Among 11 crystals of space group Imm2, the search is for a crystal with a band gap of 1.434 eV, within 0.100 eV, and the candidates are taken one by one and calculated with rVV10 using VASP 6.6.1. The calculations start from crystal structures that had already been relaxed with PBEsol.

For all candidates the mean atomic mass is known in advance, as the following table shows.

```
candidate  mean atomic mass (u)
ScGa2N3                   37.74
Al3AsP2                   36.30
SiSn                      73.40
TaVP2                     73.46
Ga3AsP2                   57.67
Ga2InN3                   49.38
AlCo2Cu2                  54.39
SiGeC                     37.58
AlGa2N3                   34.74
Ti2SeS                    51.69
Ga2AsN3                   42.73
```

Among crystals of space group Imm2, a higher mean atomic mass has mostly gone together with a smaller band gap in earlier results, which provides a guide for the search. The first candidate is SiGeC, and its band gap is calculated to be 0.000 eV. With the value too low, the next choice is AlGa2N3, which has a lower mean atomic mass of 34.74 u and gives 2.421 eV. A straight line through the last two results puts the target at a mean atomic mass of about 35.90 u. Among the remaining candidates, Al3AsP2 comes nearest, with 36.30 u, and it gives 1.495 eV. This is accordingly the crystal that the search set out to find.